Screening crystals of space group Pm by minimum direct gap

The question is which of 9 crystals of space group Pm has a minimum direct gap of 2.860 eV, within 0.100 eV. The minimum direct gap is calculated with PBE in CP2K, one candidate at a time.

Earlier calculations give the volume per atom of each candidate, as listed in the table below.

```
candidate	volume per atom (Å³)
LaLuY2O6	14.4
LaLuSc2O6	13.7
Hf2GeN4	15.0
Pb2TeS	33.1
Ti3SiO8	15.6
Zr3HfSe8	23.9
Ge2TeS	26.2
Si3Ge5	22.5
Sn2TeS	31.2
```

The choice is guided by earlier results for crystals of space group Pm, in which the minimum direct gap mostly falls as the volume per atom rises.

1. The crystal Ge2TeS comes first, and its minimum direct gap turns out to be 0.224 eV.
2. Since the result lies below the target, the next candidate should have a smaller volume per atom. The crystal LaLuSc2O6, with 13.7 Å³, gives 3.410 eV.
3. A straight line through the last two results puts the target at a volume per atom of about 15.9 Å³. Of the candidates left, Ti3SiO8 comes nearest, at 15.6 Å³, and gives 2.799 eV.

This result lies within the tolerance, and the crystal is the one sought.